## Screening crystals of three elements by minimum direct gap

We search 11 crystals of three elements for a minimum direct gap of 0.85 eV, within 0.10 eV. Each candidate is calculated in turn with PBE in GPAW.

Earlier calculations give the volume per atom for each candidate. These values are listed below.

```
candidate              volume per atom (Å³)
Rb3NbSe4 (I-42m)                     46.877
SiGeO4 (I-4)                         15.896
Ca2Ta2O7 (Fd-3m)                     13.281
ZrPtSn (half-Heusler)                21.859
SiSb2O5 (Cmc2_1)                     14.114
KAlH4 (I-4m2)                        16.099
BaTiO3 (P4mm)                        13.446
CdPbSe2 (P-4m2)                      34.936
GaAgTe2 (I-42d)                      31.473
ScAlSb2 (P3m1)                       33.167
Zn4SeS3 (Cm)                         20.925
```

Earlier results for crystals of three elements show that those with a larger volume per atom mostly have a smaller minimum direct gap. This guides the choice.

The search begins with Zn4SeS3. The calculated minimum direct gap is 1.66 eV. This is too high. A crystal with a larger volume per atom is next: GaAgTe2, with 31.473 Å³. It gives 0.20 eV. Too low. Next is ZrPtSn, whose volume per atom is smaller at 21.859 Å³. The result is 1.58 eV. The search stopped after three runs. According to the results and the search rule, the wanted volume per atom lies between 21.859 Å³ and 31.473 Å³. No untried candidate has a volume per atom in this range. The closest result was 0.20 eV, for GaAgTe2.